This search determines the biaxial strain in the (001) plane that brings the mean nearest-neighbour distance of Ge5Sn3 (Pm) to 2.533 Å (tolerance 0.001 Å). Each run is a GFN1-xTB calculation in tblite. Runs are available only at -0.5, 0, +0.5 and +1 %.

Run 1 at 0 %: 2.536 Å.

The result so far is too high. Since stretching a crystal usually moves its atoms apart, the next run uses -0.5 %, which gives 2.534 Å.

This meets the target of 2.533 Å within the allowed deviation. No further runs are needed.